I want to find which of 11 crystals of space group R3m has a minimum direct gap of 3.526 eV, within 0.090 eV. I calculate the minimum direct gap for one candidate at a time with r2SCAN-L in VASP 6.6.1.

Earlier calculations give the following volumes per atom for the candidates:

```
candidate  volume per atom (Å³)
ZnSnAsP                  24.078
Sc2ZnO4                  12.314
ZnBeS2                   16.962
B5As4P                   13.358
B5SbAs4                  14.663
MgSc2O4                  12.141
BaAsH                    26.016
Sc2CdO4                  13.399
BaPH                     24.437
BaSbH                    30.329
MgTe                     33.272
```

From what I have seen before for crystals of space group R3m, the minimum direct gap tends to fall as the volume per atom rises. I pick candidates on that basis.

The first candidate is Sc2CdO4, and its minimum direct gap comes out as 2.407 eV. Too low. I moved to MgSc2O4, whose volume per atom is smaller (12.141 Å³), and got 3.455 eV. That matches 3.526 eV within tolerance, so I have my crystal.